Screening crystals of two elements by transverse speed of sound: a guide for beginners

The task is to pick out, from 10 crystals of two elements, one that has a transverse speed of sound of 1.479 km/s within 0.100 km/s. We calculate the transverse speed of sound for a single candidate at a time with PET-OMAD-S, run in UPET 0.3.1.

For each candidate the mean atomic mass is known in advance, as the following table shows.

| candidate | mean atomic mass (u) |
|---|---|
| PbCl2 (fluorite) | 92.7 |
| NiCu2 (fluorite) | 61.9 |
| Si11Ge (Pmm2) | 31.8 |
| Pt3Sn (Cu3Au type) | 176.0 |
| BeO (zinc blende) | 12.5 |
| Si7Sn (P3m1) | 39.4 |
| OsRe (Pmma) | 188.2 |
| PtBi2 (Pa-3) | 204.3 |
| NbC (WC type) | 52.5 |
| Au3Rh (Cu3Au type) | 173.5 |

To choose among the candidates, we rely on earlier results for crystals of two elements. In those, a higher mean atomic mass has mostly been accompanied by a lower transverse speed of sound.

A first calculation for Au3Rh gives 1.303 km/s.

This is too low, so we next try a crystal with a lower mean atomic mass: PbCl2, whose mean atomic mass is 92.7 u. It gives 1.418 km/s.

This crystal therefore meets the target of 1.479 km/s within the tolerance, and the search stops after two runs.